The search covers 14 crystals that contain silicon, and ends when a candidate with a density of 7.906 g/cm³, within 0.200 g/cm³, is found. Each LDA calculation is done in the unnamed code.

The table below gives the known mean atomic mass of every candidate.

| candidate | structure | mean atomic mass (u) |
|---|---|---|
| ZrSiGe2Te8 | C2/m | 107.1 |
| NiSiAs | half-Heusler | 53.9 |
| NiRuSi | half-Heusler | 62.6 |
| CoPdSi | P-62m | 64.5 |
| Si2Ge2Sn3Pb | Fmm2 | 95.6 |
| Si7Ge3SnC5 | Cm | 37.1 |
| Si4Ge3C | Cm | 42.8 |
| Si3Ge | P2/m | 39.2 |
| CoNi2W2Si4 | P3m1 | 72.9 |
| TaVSi4 | P2 | 57.4 |
| CoNiSi | half-Heusler | 48.6 |
| Co3Ni2Si10 | C2/m | 38.3 |
| La2Mn3AuSi4 | P-4m2 | 75.2 |
| Pt7Si2Ge2 | P3m1 | 142.5 |

The choice is guided by earlier results for crystals that contain silicon: in these, the density is mostly higher where the mean atomic mass is higher.

1. First, NiSiAs is calculated: 6.181 g/cm³.
2. The result falls short of the target, so a crystal with a higher mean atomic mass is needed. CoNi2W2Si4, with 72.9 u, gives 8.967 g/cm³.
3. The last two results, joined by a straight line, reach the target at a mean atomic mass of approximately 65.7 u. The next candidate is therefore CoPdSi (64.5 u), giving 8.998 g/cm³.
4. Contrary to the rule of thumb, CoPdSi takes the value further from the target. Evidently the mean atomic mass is not the only factor. As the result is too high, the search moves to a lower mean atomic mass, choosing TaVSi4 (57.4 u). This gives 7.223 g/cm³.
5. A linear estimate from the last two results points to a mean atomic mass of roughly 60.1 u. The closest remaining candidate is NiRuSi, at 62.6 u, which gives 7.868 g/cm³.

The search is complete after five runs, as this is the crystal sought.